Using PBE in VASP 6.6.1, we calculate the density of 13 crystals of space group P6/mmm that contain boron one after another until one reaches 6.8 g/cm³ within 0.4 g/cm³.

The following table gives the mean atomic mass of each candidate, available before the search.

| candidate | mean atomic mass (u) |
|---|---|
| Mg2WB6 | 33.0 |
| CrB2 | 24.5 |
| LaRu3B2 | 77.3 |
| YZrCo6B4 | 48.1 |
| ZrNb3B8 | 38.0 |
| MnB2 | 25.5 |
| LuYIr6B4 | 121.7 |
| LaDyRu6B4 | 79.3 |
| ZrTi3B8 | 26.8 |
| MgFeB4 | 20.6 |
| HfB2 | 66.7 |
| ZrIr3B2 | 114.9 |
| LiZn3B | 42.8 |

We rely on earlier results for crystals of space group P6/mmm that contain boron, in which a higher mean atomic mass mostly accompanies a higher density, to select among the candidates.

We start with HfB2, whose density comes out at 11.1 g/cm³. This is too high, so we turn to a crystal with a lower mean atomic mass: ZrTi3B8, with 26.8 u, gives 4.9 g/cm³. The straight line through the last two results meets the target at a mean atomic mass of about 39.0 u, so ZrNb3B8, with 38.0 u, comes next. It gives 6.6 g/cm³. The result identifies this crystal as the one sought.